This search covers 12 crystals that contain vanadium. The target is a maximum zone-centre phonon frequency without LO shift of 573.80 cm⁻¹, with a tolerance of 20.00 cm⁻¹, and I calculate the candidates singly with PET-OMat-S in UPET.

Here are the known values of the mean nearest-neighbour distance for the candidates, taken from earlier calculations.

\begin{tabular}{lrr}
\hline
candidate & structure & mean nearest-neighbour distance (Å) \\
\hline
V3Al2N & P4\_132 & 2.1974 \\
VIrSi & half-Heusler & 2.4899 \\
VW2N3 & P-6 & 2.0280 \\
NbVN2 & P3m1 & 1.9332 \\
BaV2PbO6 & P-6m2 & 2.1414 \\
TaV2WC4 & C2/m & 2.1208 \\
V2MnCoSb2 & R3m & 2.4775 \\
VWN2 & Pmma & 2.1321 \\
NaVZnO4 & Cmcm & 1.8491 \\
VCo2Si & Heusler & 2.4561 \\
TiVMoN3 & Imm2 & 2.0713 \\
VAl4HgSe8 & F-43m & 2.5611 \\
\hline
\end{tabular}

Earlier results for crystals that contain vanadium show that those with a larger mean nearest-neighbour distance mostly have a lower maximum zone-centre phonon frequency without LO shift, and I used this to guide my choice. First I calculated BaV2PbO6, and the maximum zone-centre phonon frequency without LO shift is 647.58 cm⁻¹. The value is above the target. I therefore chose V3Al2N, with its larger mean nearest-neighbour distance of 2.1974 Å, and got 577.42 cm⁻¹. This is the crystal I was looking for, so the search ends after two runs.